The question addressed here is at which biaxial strain in the (001) plane the mean nearest-neighbour distance of AlRu (CsCl type) reaches 2.6180 Å, within 0.0010 Å, and it is answered by SevenNet-0 calculations in SevenNet 0.13.0. Calculations are available only at 0, +0.8, +1.6 and +2.4 %, so the answer can be given only in terms of these settings.

Starting at 0 %, the first run returns 2.6043 Å. It is established that stretching a crystal usually moves its atoms apart. As the value found up to this point is too low, the search continued at +1.6 %, where the calculation gave 2.6181 Å. The run at +1.6 %, with 2.6181 Å, meets the target of 2.6180 Å, and the search ends after two runs. By interpolation between the runs, a value of exactly 2.6180 Å corresponds to a setting of about +1.588 %.